## Choice of share of As replaced by P for a target maximum zone-centre vibration frequency in CdAs2 (I4_122)

The share of As replaced by P at which the maximum zone-centre vibration frequency of CdAs2 (I4_122) equals 261.1 cm⁻¹, to within 10.0 cm⁻¹, is found by calculations in CP2K 2026.2 with LDA. Runs can be carried out at 0, 25, 50, 75 and 100 % and at no other setting.

Starting at 50 % gives 369.8 cm⁻¹.

The value lies above the target. With only one run, the direction is unknown, so 100 % is tried next. It yields 452.2 cm⁻¹.

The last step went the wrong way, so the next run is at 25 %, on the other side. It gives 367.5 cm⁻¹.

The step was in the right direction but too small. At 0 %, further along, the value is 257.5 cm⁻¹.

The deviation from the target 261.1 cm⁻¹ is within the tolerance. The search ends here.

Interpolation places exactly 261.1 cm⁻¹ at roughly 0.8 %.